On finding a specified ionisation energy among films that contain copper

The question is which of 11 films that contain copper has an ionisation energy of 5.505 eV, within 0.040 eV. The ionisation energy is calculated for one candidate at a time with HSE06 in VASP. The structures used here are those obtained earlier by relaxation with r2SCAN. Values of the band gap are available for every candidate from prior calculations. They are given in the table.

| candidate | crystal structure | film | band gap (eV) |
|---|---|---|---|
| CuSiAsS(11-20) | R3m | 9.4 Å | 1.0 |
| In2CuAsSe2(100) | I-4m2 | 8.4 Å | 0.8 |
| Cu2O(311) | Pn-3m | 3.8 Å | 1.6 |
| TlCuSe2(110) | I-42d | 4.1 Å | 0.9 |
| ZnCu2GeSe2S2(110) | Pmn2_1 | 10.0 Å | 2.1 |
| CuSi2N3(110) | Cmc2_1 | 14.2 Å | 3.5 |
| GaCuSe2(110) | I-42d | 4.0 Å | 3.1 |
| CuBr(110) | zinc blende | 10.1 Å | 2.5 |
| Rb2CuBr2Cl2(001) | Cmce | 10.7 Å | 2.2 |
| CuCl(110) | zinc blende | 3.8 Å | 3.1 |
| InCuSe2(110) | I-42d | 4.1 Å | 2.3 |

In earlier results for films that contain copper, the band gap and the ionisation energy mostly rise together, a larger band gap corresponding to a higher ionisation energy. This trend directs the search. Starting with In2CuAsSe2(100), one obtains 5.188 eV. The result falls short of the target. The next candidate is therefore Cu2O(311), whose band gap is larger at 1.6 eV. Its result is 5.485 eV. The crystal sought has thereby been found, after two runs in total.